**Finding a crystal with a chosen effective hole mass among crystals of space group P3m1**

We look for a crystal with an effective hole mass of 0.79 mₑ, give or take 0.02 mₑ, among 8 crystals of space group P3m1. The calculations use LDA in Quantum ESPRESSO and are done for one candidate at a time.

Earlier calculations give the minimum direct gap of each candidate, listed in the table below.

| candidate | minimum direct gap (eV) |
|---|---|
| InBN2 | 0.9 |
| YAgSe2 | 1.5 |
| MgZnHgTe3 | 0.4 |
| La2AsN | 1.1 |
| Mg8SeS7 | 2.7 |
| TiSi2C3 | 0.6 |
| Al4GaInN6 | 1.6 |
| CaZnHgTe3 | 0.4 |

Among crystals of space group P3m1, a larger minimum direct gap mostly goes with a larger effective hole mass, according to earlier results. This helps us choose the next candidate. Starting with CaZnHgTe3, we find an effective hole mass of 0.27 mₑ. Too low. We therefore choose Al4GaInN6, whose minimum direct gap is larger (1.6 eV), and find 0.79 mₑ. The result fits the target of 0.79 mₑ, so this is the crystal we wanted. In all, the search took two runs.